In this exercise, we look for the biaxial strain in the (10-10) plane at which La2Se2S (P-6m2) has a density of 4.403 g/cm³, to within 0.010 g/cm³. The calculations use r2SCAN in VASP 6.6.1. The settings you can choose from are -2.4, -1.2, 0, +1.2 and +2.4 %, and nothing in between can be run.

Our first run is at 0 %. The result is 4.450 g/cm³. The current value is too high. We know that stretching a crystal usually lowers its density. That points to +1.2 % as the next setting, and it gives 4.400 g/cm³. That is close enough to the target of 4.403 g/cm³, and we stop after two runs. By interpolation, the setting for exactly 4.403 g/cm³ is about +1.13 %.